This search looks for a crystal with an effective hole mass of 0.092 mₑ, within 0.020 mₑ, among 10 single layers. Each candidate is calculated separately with rev-vdW-DF2 as implemented in VASP.

Values of minimum direct gap for the candidates, as obtained in earlier calculations, are collected below.

```json
[
  {"candidate": "SnS2", "minimum direct gap (eV)": 1.7},
  {"candidate": "Zr2Se3S", "minimum direct gap (eV)": 0.5},
  {"candidate": "W3Se2S4", "minimum direct gap (eV)": 1.8},
  {"candidate": "SnPbTe2", "minimum direct gap (eV)": 0.9},
  {"candidate": "SnO2", "minimum direct gap (eV)": 3.2},
  {"candidate": "SnSe2", "minimum direct gap (eV)": 1.0},
  {"candidate": "MgZnI4", "minimum direct gap (eV)": 2.3},
  {"candidate": "Si3H", "minimum direct gap (eV)": 1.4},
  {"candidate": "GaSb3Te2SeS3", "minimum direct gap (eV)": 0.6},
  {"candidate": "W2SeS3", "minimum direct gap (eV)": 1.8}
]
```

For single layers, earlier results indicate that the effective hole mass is mostly larger where the minimum direct gap is larger. This trend is used to select the next candidate.

The first calculation, for SnSe2, gives 0.364 mₑ.

With the value too high, the next choice is SnPbTe2, whose minimum direct gap of 0.9 eV is smaller. The calculation gives 0.091 mₑ.

The value is within the tolerance of the target, so this is the crystal that was looked for, and two runs were needed.